Which of these 9 crystals of space group P2 has a Debye temperature of 396.3 K, within 8.0 K? We find out by running PET-OMat-S in UPET 0.3.1 on one candidate at a time. The mean atomic mass is known for each crystal, and we list it below:

\begin{tabular}{lr}
\hline
candidate & mean atomic mass (u) \\
\hline
TiNbVSi6 & 40.03 \\
ZnCdW2Se8 & 98.10 \\
MgZn2CdSe2S2 & 61.19 \\
CrMoSb4 & 105.83 \\
MgCdW2O8 & 52.70 \\
MgHgW2O8 & 60.05 \\
MgZnW2O8 & 48.78 \\
HfV2WO8 & 49.35 \\
Co2WMoO8 & 43.80 \\
\hline
\end{tabular}

We lean on a trend from earlier results. In crystals of space group P2, the ones with a higher mean atomic mass mostly show a lower Debye temperature, and that tells us where to look.

First up is MgZn2CdSe2S2. It comes out at 266.5 K. That is too low, so we pick a crystal with a lower mean atomic mass: TiNbVSi6, at 40.03 u, which gives 676.8 K. The linear estimate from our last two results points to a mean atomic mass of about 54.50 u. We take MgCdW2O8, nearest at 52.70 u, and get 393.3 K. This crystal meets 396.3 K, and we need to look no further.